**The maximum zone-centre vibration frequency of CaSe (rock salt) as a function of share of Ca replaced by Pb: locating the target**

The question for CaSe (rock salt) is at which share of Ca replaced by Pb its maximum zone-centre vibration frequency reaches 160.81 cm⁻¹, within 5.00 cm⁻¹. We are answering it with PBEsol calculations in VASP. For now, the set of settings we can run is limited to 0, 25, 50, 75 and 100 %.

The first run, at 0 %, gives 198.96 cm⁻¹. A value that is too high from the very end of the range narrows things down to one side. Our next run therefore used 25 %, and it returned 179.41 cm⁻¹. A straight line through the last two runs reaches the target at about 49 %. The nearest setting we can use is 50 %, which gives 162.61 cm⁻¹. This meets the target of 160.81 cm⁻¹ within the tolerance, and the search is finished.